# Which of the crystals that contain thorium has the wanted bulk modulus

One candidate at a time, PBEsol calculations in the unnamed code give the bulk modulus of 11 crystals that contain thorium, until one reaches 78.9 GPa within 4.0 GPa. For each candidate, the volume per atom is already known from previous calculations:

| candidate | structure | volume per atom (Å³) |
|---|---|---|
| ThAg2 | P6/mmm | 22.0 |
| ThTeO | P4/nmm | 21.0 |
| Th3Al2 | P4/mbm | 26.4 |
| ThSeO | P4/nmm | 18.6 |
| ThHf2O6 | P-31m | 13.9 |
| Th3Na | Cu3Au type | 30.3 |
| ThSb2 | P4/nmm | 28.6 |
| Th2GaH4 | I4/mcm | 12.9 |
| ThVB4 | Cmmm | 10.7 |
| ThSbS | P4/nmm | 24.1 |
| ThSbTe | P4/nmm | 28.9 |

Previous work on crystals that contain thorium shows that their volumes per atom and bulk moduli mostly move in opposite directions, which guides the selection.

First comes ThHf2O6, whose bulk modulus is 173.2 GPa. To lower the result, we choose ThSb2, whose volume per atom of 28.6 Å³ is larger. The calculation gives 81.0 GPa. Its value matches the target of 78.9 GPa within the tolerance, so this is the crystal the search looked for.